# Tuning the heat capacity at 300 K of GaAs (zinc blende) through the share of Ga replaced by Al

The aim here is to find the share of Ga replaced by Al at which GaAs (zinc blende) has a heat capacity at 300 K of 22.8 J/(K·mol of atoms), to within 0.1 J/(K·mol of atoms), using PET-OMAD-S in UPET 0.3.1. The choice is restricted to the settings 0, 25, 50, 75 and 100 %, since runs are possible at these values only.

A first calculation at 0 % yields 23.4 J/(K·mol of atoms). With the first run already at an end of the range and its value too high, there was just one direction left to go. Moving that way to 25 % gave 23.1 J/(K·mol of atoms). From a linear estimate based on the last two runs, the target lies at about 50 %. Running at 50 %, the nearest available setting, yields 22.8 J/(K·mol of atoms). This is close enough to the target of 22.8 J/(K·mol of atoms), within the tolerance, and the search ends after three runs.

For reference, every run described above is collected in the following table, in the order it was carried out.

| share replaced (%) | isobaric heat capacity at 300 K (J/(K·mol of atoms)) |
|---|---|
| 0 | 23.4 |
| 25 | 23.1 |
| 50 | 22.8 |